The aim here is to find which of 14 films with (010) faces has a minimum direct gap of 1.8 eV within 0.1 eV, calculating the minimum direct gap with PBE in Quantum ESPRESSO for one candidate at a time.

Previous calculations supply the mean nearest-neighbour distance for all candidates, listed in the table that follows.

| candidate | crystal structure | film | mean nearest-neighbour distance (Å) |
|---|---|---|---|
| Sc4AlInN6(010) | Cmmm | 20.2 Å | 2.1557 |
| SiCO4(010) | Cc | 11.7 Å | 1.3925 |
| SiO2(010) | Pna2_1 | 14.3 Å | 1.6075 |
| Al2InP2N(010) | – | 12 Å, N at the surface | 2.2332 |
| RbKLa2Te4(010) | C2/m | 4.7 Å | 3.2051 |
| LaYO3(010) | P2_1/m | 3.8 Å | 2.1893 |
| Sc2AlN3(010) | Immm | 4.5 Å | 2.0919 |
| TiO2(010) | Pnma | 7.5 Å | 1.8229 |
| MgSiN2(010) | Pna2_1 | 6.5 Å | 1.7810 |
| TaAlO4(010) | Pbcn | 11.4 Å | 1.8464 |
| CuTe2Br(010) | P2_1/c | 12.0 Å | 2.5085 |
| TiSiO4(010) | Cmmm | 12.7 Å | 1.8164 |
| CaTi2O5(010) | Pmmn | 17.6 Å | 1.8834 |
| TeO2(010) | P2_12_12_1 | 7.7 Å | 1.8897 |

The choice of candidates was guided by a trend seen earlier for films with (010) faces: where the mean nearest-neighbour distance is larger, the minimum direct gap is mostly smaller.

For Sc4AlInN6(010), the first candidate, the calculated minimum direct gap is 0.4 eV. Being too low, the result leads to SiO2(010), a candidate with a smaller mean nearest-neighbour distance of 1.6075 Å. Its calculation gives 3.8 eV. A linear estimate from the two latest results places the target near a mean nearest-neighbour distance of 1.9300 Å, so TeO2(010), whose mean nearest-neighbour distance of 1.8897 Å is the closest among those remaining, is next. It gives 3.1 eV. To bring the value down, the search moves to a larger mean nearest-neighbour distance and takes Sc2AlN3(010) (2.0919 Å), which gives 1.1 eV. After four runs, the search closes without finding the crystal. The rule that guided it, applied to the values obtained, calls for a mean nearest-neighbour distance from 1.8897 Å to 2.0919 Å, but no remaining candidate has a mean nearest-neighbour distance in that range. The closest value came from Sc2AlN3(010), which gave 1.1 eV.